HSE06 calculations in VASP 6.6.1 are used to identify, among 11 crystals that contain silicon, a crystal whose band gap equals 1.5 eV within 0.2 eV. One candidate is calculated at a time. Prior to these calculations, all structures were relaxed with r2SCAN. The mean atomic mass of each candidate, known beforehand, is listed below.

| candidate | mean atomic mass (u) |
|---|---|
| Si3P4 (P-43m) | 29.7 |
| FeSi (P2_13) | 42.0 |
| Si3Ge3PbC (P3m1) | 65.2 |
| MgZnSiGeP4 (I-4) | 39.3 |
| LuAuSi (P-6m2) | 133.3 |
| Ge2SiN4 (P2_1/m) | 32.8 |
| Hf3SiO8 (Cmmm) | 57.6 |
| Li2SiO3 (Cmc2_1) | 15.0 |
| TaSiGe2 (P-4m2) | 88.6 |
| Co3PtSi4 (R3) | 60.5 |
| MgCu2SiSe3S (Cm) | 56.1 |

For crystals that contain silicon, it is known from earlier results that the band gap is mostly smaller where the mean atomic mass is higher. This relation is applied when candidates are chosen. For TaSiGe2, chosen as the starting candidate, the band gap is found to be 0.0 eV. As the result is too low, Si3Ge3PbC is calculated next, its mean atomic mass of 65.2 u being lower. It yields 0.0 eV. Since this result is too low, a crystal with a lower mean atomic mass is selected next: FeSi, with 42.0 u, which gives 1.5 eV. With this value, the target of 1.5 eV is reached, and this crystal was taken as the answer after three runs.